**The lattice parameter a of Cd4Se3S (Pmm2) versus the share of Se replaced by Te, and where it meets the target**

Here the goal is a lattice parameter a of 4.30 Å for Cd4Se3S (Pmm2), within 0.01 Å, and the setting to vary is share of Se replaced by Te. All runs use Stillinger-Weber in LAMMPS 22 Jul 2025. Keep in mind that calculations could only be done for 0, 33.3, 66.7 and 100 %.

I began at 100 % and got 4.45 Å. With the first run at the end of the range already too high, the search could only move one way. Running 33.3 % gave 4.30 Å. That is within tolerance of the target, so the search stops here.